Finding a crystal with a given formation energy among crystals of space group Cm

Calculations with PBE in Quantum ESPRESSO were run on 12 crystals of space group Cm, one at a time, to find one whose formation energy reached -2.706 eV/atom within 0.100 eV/atom.

The volume per atom of each candidate was already known from earlier calculations:

```
candidate    volume per atom (Å³)
MgZnSi2O6                   9.823
Al5GaInAs6P                23.918
MgCuO2                     12.055
TiVO4                      11.865
Sc2Al3InN6                 10.396
Al2Ga2InP5                 21.824
GeSn2C                     22.432
Al3Ga3As2N4                14.606
Zn3Te2S                    26.162
ZnIn4GeN6                  14.434
Si4GeSn3                   26.221
YScGa4N6                   13.098
```

Among crystals of space group Cm, a larger volume per atom had mostly gone with a higher formation energy in earlier results. The search was steered by this. A first calculation on Zn3Te2S gave a formation energy of -0.527 eV/atom. Above target, so the search went to TiVO4, whose volume per atom of 11.865 Å³ is smaller. Result: -2.700 eV/atom. That matched the target of -2.706 eV/atom within the tolerance, and the search among crystals stopped here.